We look for the pressure that brings the mean nearest-neighbour distance of RbCl (rock salt) to 3.0651 Å, with a tolerance of 0.0100 Å. The calculations use SCAN as implemented in GPAW 26.7.0. The calculations are limited to a fixed set of settings, namely 0, 1.5, 3, 4.5 and 6 GPa.

The search begins at 0 GPa, with a result of 3.2845 Å.

So far the value is too high. Since pressure usually brings the atoms closer together, the next run moves to the side that this points to, with 3 GPa, and gives 3.1540 Å.

From a linear estimate based on the last two runs, the target lies at about 5.0 GPa. Running at 4.5 GPa, the nearest available setting, yields 3.1089 Å.

A straight line through the last two runs reaches the target at about 6.0 GPa. The nearest available setting is 6 GPa, which gives 3.0717 Å.

The result falls within the tolerance, which completes the search in four runs.

The runs discussed so far are gathered below, listed in the sequence in which they were done.

| pressure (GPa) | mean nearest-neighbour distance (Å) |
|---|---|
| 0 | 3.2845 |
| 3 | 3.1540 |
| 4.5 | 3.1089 |
| 6 | 3.0717 |